Goal: a band gap of 2.62 eV, within 0.10 eV. Candidates: 15 films that contain tin. Method: PBEsol in GPAW, one candidate per run.

From earlier calculations, the mean nearest-neighbour distance of each candidate is known:

| candidate | crystal structure | film | mean nearest-neighbour distance (Å) |
|---|---|---|---|
| Nb3Sn(111) | Cu3Au type | 7.2 Å | 2.8644 |
| RhSn(001) | P2_13 | 10.3 Å | 2.6447 |
| Ti2Sn(11-20) | P6_3/mmc | 9.4 Å | 2.7574 |
| Tl2SnPbTe4(100) | C2/m | 22.2 Å | 3.0798 |
| GeSn2C(11-20) | R3m | 5.8 Å | 2.1879 |
| Si3GeSn6As2(010) | – | 8 Å, As at the surface | 2.5897 |
| GeSnTeSe(110) | P4mm | 11.8 Å | 2.6711 |
| Cs2SnCl6(110) | Fm-3m | 14.6 Å | 2.6952 |
| GeSnO4(010) | P2_1/c | 4.6 Å | 1.8813 |
| SnPb2Se3(11-20) | P-3m1 | 4.3 Å | 2.7710 |
| SnSiO4(110) | C222_1 | 5.1 Å | 1.7138 |
| Cd2SnTeSe2(11-20) | P3m1 | 6.3 Å | 2.7284 |
| Ge3Sn2Te3Se2(010) | Cm | 8.3 Å | 2.7060 |
| SnO2(100) | I4/m | 16.0 Å | 2.0425 |
| Mg2ZnSnO4(110) | – | 8 Å, Sn at the surface | 2.1043 |

In films that contain tin, mean nearest-neighbour distance and band gap mostly move in opposite directions: a larger mean nearest-neighbour distance goes with a smaller band gap. Earlier results show this, and we use it here.

1. We calculate Ti2Sn(11-20) first. It gives 0.00 eV.
2. This is too low. So the next crystal should have a smaller mean nearest-neighbour distance. We take SnSiO4(110), with mean nearest-neighbour distance 1.7138 Å. It gives 2.69 eV.

This is the crystal we wanted. It took two runs.